The question for this part of the work was at what share of O replaced by S the lattice parameter b of WMoO4 (single layer) comes to 5.552 Å, within 0.030 Å. We answered it with PET-MAD-S 1.6 calculations in UPET. Only the settings 0, 25, 50, 75 and 100 % were available for runs, and no values between them have been computed.

We began at 25 % and obtained 4.987 Å. The result lay too low. To learn which way to move, we ran a second calculation at 75 %, giving 5.336 Å. The direction was right but the step was too small, so the following run went further, to 100 %, where we found 5.533 Å. That is close enough to the target of 5.552 Å, and no further runs were needed.

The following table gathers the runs covered so far and keeps them in the order in which they were done.

| share replaced (%) | b (Å) |
|---|---|
| 25 | 4.987 |
| 75 | 5.336 |
| 100 | 5.533 |